Selecting crystals of three elements by density

Which of 11 crystals of three elements has a density of 11.9 g/cm³, within 0.4 g/cm³? The density is calculated with mBEEF in VASP 6.6.1, one candidate at a time.

Each candidate with its known mean atomic mass:

| candidate | mean atomic mass (u) |
|---|---|
| Hf3TiN4 (P4/mmm) | 79.9 |
| Ta2Al3Pt (R-3m) | 106.3 |
| Mg2AuN (R3m) | 64.9 |
| TaW2Mo (Heusler) | 161.1 |
| MgPb2S3 (P-3m1) | 89.1 |
| TiSiO4 (I-4) | 23.3 |
| CdHgS2 (R3m) | 94.3 |
| GaAgO2 (R-3m) | 52.4 |
| Si6Ge5C (P31m) | 45.3 |
| Al10WMo (P312) | 45.8 |
| Mg4ClF7 (Pm) | 22.1 |

The candidates are crystals of three elements. Earlier results for crystals of three elements indicate that a higher mean atomic mass mostly comes with a higher density, and this guides which candidate is tried.

The search begins with Mg2AuN, whose density comes out at 7.7 g/cm³. Too low: the search moves to a higher mean atomic mass, choosing Ta2Al3Pt (106.3 u). The result is 11.7 g/cm³. The value lies within the tolerance, so this crystal is the answer to the search.